# Matching a target maximum zone-centre phonon frequency without LO shift within a set of crystals that contain bismuth

We want to find which of 11 crystals that contain bismuth has a maximum zone-centre phonon frequency without LO shift of 256 cm⁻¹, within 8 cm⁻¹. We calculate the maximum zone-centre phonon frequency without LO shift for one candidate at a time with PET-MAD-S 1.6 in UPET.

The table below lists the mean nearest-neighbour distance for each candidate, taken from earlier calculations.

| candidate | structure | mean nearest-neighbour distance (Å) |
|---|---|---|
| AlInBiP | Pmm2 | 2.553 |
| CaZn2BiP | Pmmm | 2.625 |
| Rb2LiBiCl6 | P4/mmm | 2.800 |
| AlTlBi2 | P4/mmm | 3.224 |
| K3BiSbCl9 | P3m1 | 2.766 |
| ScGe4Bi3Te10 | Pm | 2.844 |
| Ge2BiSbTe5 | Cm | 2.832 |
| AlBi3N4 | P-43m | 2.094 |
| BaSrMg4Bi4 | P-3m1 | 3.077 |
| GaBi | rock salt | 2.966 |
| Ge2Bi2Se5 | Cm | 2.655 |

For crystals that contain bismuth, earlier results link a larger mean nearest-neighbour distance to a lower maximum zone-centre phonon frequency without LO shift in most cases, and this guides the choice.

The search opens with ScGe4Bi3Te10, which gives 207 cm⁻¹.

To raise the result, we look for a crystal with a smaller mean nearest-neighbour distance. K3BiSbCl9, at 2.766 Å, gives 311 cm⁻¹.

A straight line through the last two results places the target at a mean nearest-neighbour distance of about 2.807 Å. Of the remaining candidates, Rb2LiBiCl6 comes closest (2.800 Å), and it gives 259 cm⁻¹.

The search stops here, after three runs, because this crystal meets the target closely enough.